### Determination of the biaxial strain in the (10-10) plane giving a set density for CdHgTeS (R3m)

The biaxial strain in the (10-10) plane is sought at which the density of CdHgTeS (R3m) comes to 6.735 g/cm³, within 0.010 g/cm³. The density is calculated with PBEsol in GPAW 26.7.0. Only the settings -1.5, -0.75, 0, +0.75 and +1.5 % are available for calculation.

The first run is at 0 % and gives 6.669 g/cm³. The value is too low. Given that stretching a crystal usually lowers its density, the appropriate next setting is -0.75 %. The run with -0.75 % gives 6.713 g/cm³.

The last step went the right way but not far enough, so -1.5 %, further on, is next. It gives 6.761 g/cm³. Between -1.5 % and -0.75 % there is no further setting, and the target of 6.735 g/cm³ lies between their results. Neither result is within the tolerance. The best available is -0.75 %, which gives 6.713 g/cm³. Interpolating linearly gives an estimate of about -1.09 % for the target.